Looking through crystals that contain nitrogen for a target band gap

Using LDA (VWN) in FLEUR, we search 13 crystals that contain nitrogen for one with a band gap of 1.673 eV, allowing a deviation of 0.070 eV. Candidates are calculated one at a time. Note the two steps: the structures were relaxed with PBEsol, and the properties were calculated afterwards with a different method.

Before the search begins, the mean atomic mass is known for every candidate. The table lists these values.

| candidate | structure | mean atomic mass (u) |
|---|---|---|
| GaBPN | P3m1 | 31.4 |
| Sc2GaN3 | P-3m1 | 33.6 |
| Sr3BiN | Pm-3m | 97.2 |
| In3P2N | P3m1 | 70.1 |
| Fe4N | Pm-3m | 47.5 |
| Ta4Cr2N3 | C2/m | 96.6 |
| TiCr2MoN4 | P2/m | 38.0 |
| TaNb3N4 | C2 | 64.5 |
| ScInN2 | I4_1/amd | 46.9 |
| Zr2HfCN2 | P3m1 | 66.8 |
| GaAl3N4 | Pm-3m | 25.8 |
| YInN2 | R-3m | 57.9 |
| Sc2AlN3 | Immm | 26.5 |

Among crystals that contain nitrogen, earlier results suggest that the band gap is mostly smaller when the mean atomic mass is higher. The search makes use of this trend. First, we calculate ScInN2. The result is 1.526 eV. The value falls short of the target, so we go to a lower mean atomic mass. For Sc2GaN3 (mean atomic mass 33.6 u), the result is 0.685 eV. With Sc2GaN3, the value moved away from the target. The rule of thumb does not hold here, which means the mean atomic mass is not all that counts. We continue. Since the result is below the target, we look for a lower mean atomic mass. GaAl3N4, at 25.8 u, gives 1.677 eV. This crystal is the one we were looking for, so the search ends after three runs.